Control of the longitudinal speed of sound of NbFeSb (half-Heusler) by share of Fe replaced by Ru

At which share of Fe replaced by Ru does the longitudinal speed of sound of NbFeSb (half-Heusler) reach 5.66 km/s, within 0.01 km/s? We answer this with PBEsol calculations in VASP. The accessible settings are restricted to 0, 25, 50, 75 and 100 %.

At 25 %, the result is 5.74 km/s. Since the result is too high and a single run fixes no direction, 0 % is tried next and gives 5.84 km/s. A linear estimate from the last two runs points to about 45 %. We run the nearest setting, 50 %, and obtain 5.66 km/s. The result lies within tolerance, so the search stops after three runs.